The task is to pick out, from 9 crystals that contain tin, one with a minimum direct gap of 3.9 eV within 0.1 eV. The candidates are calculated singly with rSCAN in VASP 6.6.1. All geometries come from an earlier relaxation with PBEsol. Each candidate's mean atomic mass is known in advance, and the list is below.

```
candidate  structure  mean atomic mass (u)
ZnSnAsP         P3m1                  72.5
Ba2TiSnO6       Amm2                  53.7
Si2SnO6         C222                  30.1
Li2WSnSe6         R3                  79.0
Sn2CO2         I-4m2                  56.3
GeSnO4          Cmmm                  42.6
SnSiO4            C2                  35.1
Si11Sn            Cm                  35.6
Si5Sn           P3m1                  43.2
```

Previous calculations on crystals that contain tin show a pattern: where the mean atomic mass is higher, the minimum direct gap is mostly smaller. This steers our choice.

Starting with Si11Sn, we get a minimum direct gap of 0.6 eV.

The result is below the target, so the next pick has a lower mean atomic mass. That is Si2SnO6, with 30.1 u, and it gives 3.9 eV.

So this is the crystal we were looking for, and the search ends after two runs.